Finding the biaxial strain in the (001) plane that gives Rb2LuYMg8Sb8 (C2/m) the wanted band gap

Question: which biaxial strain in the (001) plane brings the band gap of Rb2LuYMg8Sb8 (C2/m) to 0.22 eV, within 0.01 eV? We use revPBE calculations in SIESTA 5.4.2 to find out. We did not relax the structures with the same method. The relaxation was done before, with PBEsol. Only the settings -1, 0, +1 and +2 % can be used for the runs.

The first run is at 0 %. It gives 0.31 eV.

Too high. With only one run, the direction is unknown. So we try -1 % next and get 0.22 eV.

This is within the tolerance, so the search ends.